Which biaxial strain in the (001) plane gives FeNiRu2 (C2/m) a density of 10.392 g/cm³, within 0.030 g/cm³? Each run is a MACE-MPA-0 calculation in MACE 0.3.16. Runs are limited to -2.4, -1.2, 0, +1.2 and +2.4 %.

Initial setting −2.4 % gives 10.543 g/cm³. Current value: too high. It is known that stretching a crystal usually lowers its density. This points to 0 % as the next setting, and it gives 10.260 g/cm³.

From a linear estimate, the target lies at about −1.1 %. Running the nearest setting, −1.2 %: 10.403 g/cm³. That lies close enough to the target of 10.392 g/cm³, and the search stops here after three runs.